**Screening crystals that contain lanthanum by band gap**

Search over 11 crystals that contain lanthanum for a band gap of 4.0 eV, within 0.2 eV. One PBE calculation per candidate, run in VASP.

The table lists the mean nearest-neighbour distance of each candidate, taken from earlier calculations.

```
candidate    structure  mean nearest-neighbour distance (Å)
LaMgTlMoO6       F-43m                                 2.13
LaLuO3          I4/mcm                                 2.23
LaMg2TaO6          R-3                                 2.06
NaLaAl2As2          Pm                                 2.71
La3Si2N3O4        Immm                                 2.10
La12AlGaAs2     I4/mmm                                 3.45
La2ScAlO6           R3                                 2.07
LaRu2Ge2        I4/mmm                                 2.63
La2S2O            Pnma                                 2.58
LaZrTaO6          P312                                 2.07
LaTiO3            Pnma                                 2.11
```

Earlier results for crystals that contain lanthanum show that those with a larger mean nearest-neighbour distance mostly have a smaller band gap. This guides the choice of the next candidate. First candidate: LaTiO3, band gap 0.0 eV. Too low. LaMg2TaO6, whose mean nearest-neighbour distance is 2.06 Å, is smaller in mean nearest-neighbour distance and gives 4.3 eV. The result is too high. Moving to a larger mean nearest-neighbour distance, La3Si2N3O4 at 2.10 Å gives 1.0 eV. Too low, so a crystal with a smaller mean nearest-neighbour distance is next: La2ScAlO6 (mean nearest-neighbour distance 2.07 Å). It gives 4.0 eV. The result is close enough to 4.0 eV, and the search ends with this crystal.